This section searches for the strain along the line at right angles to a shortest lattice vector under uniaxial stress that brings the band gap of WMoS4 (single layer) to 1.75 eV, within 0.02 eV. All runs use PBEsol in VASP. We can only run the calculations at 0, +1.5, +3 and +6 %.

At 0 %, our first run yields 1.82 eV. I start at one end of the range, and the result is too high. This leaves settings on one side only. With +3 %, the value becomes 1.65 eV. A linear estimate from the last two points puts the target at about +1.2 %. The closest setting available is +1.5 %, and it yields 1.76 eV. The search stops here, with three runs in total, because this value matches 1.75 eV closely enough.